The task is to find, among 11 point defects in crystals that contain oxygen, one with a substitution energy of 4.5 eV, to within 0.3 eV. Each candidate needs its own MACE-MPA-0 calculation in MACE 0.3.16. We start from known values. The next table gives the change in volume per atom of each candidate from earlier work.

| candidate | crystal structure | defect | change in volume (%) |
|---|---|---|---|
| Mg3Zn2O5 | R-3m | Sb-doped, cell of 40 atoms | 4.56 |
| Ca2SnO4 | Pbam | Ge-doped, cell of 56 atoms | −1.16 |
| TiP2O7 | Pa-3 | As-doped, cell of 40 atoms | 0.77 |
| CaLaAlO4 | I4mm | Ge-doped, cell of 35 atoms | 0.92 |
| TaNbAl2N4O2 | P1 | C-doped, cell of 30 atoms | 0.32 |
| Mg4ZnO5 | R-3m | Cu-doped, cell of 40 atoms | 0.02 |
| BaLaGaO4 | P2_12_12_1 | Al-doped, cell of 28 atoms | −0.80 |
| RuO2 | P4_2/mnm | N-doped, cell of 24 atoms | 0.01 |
| AlBiO3 | R3c | Sn-doped, cell of 40 atoms | −0.35 |
| GaIn3O6 | R3 | Zr-doped, cell of 40 atoms | 0.42 |
| Ba2ZrTiO6 | Fm-3m | Ta-doped, cell of 40 atoms | −0.79 |

Earlier results for point defects in crystals that contain oxygen show that a larger change in volume per atom mostly goes with a higher substitution energy. We use this to choose the next candidate.

For Ge-doped Ca2SnO4, the first candidate, you obtain 0.4 eV. The value is too low. Next is As-doped TiP2O7, whose change in volume per atom of 0.77 % is larger, and the result is 4.1 eV. A straight line through the two latest results reaches the target at a change in volume per atom of about 0.98 %. The best match left is Ge-doped CaLaAlO4 (0.92 %), and it yields 4.5 eV. That matches the target of 4.5 eV, and the search ends after three runs.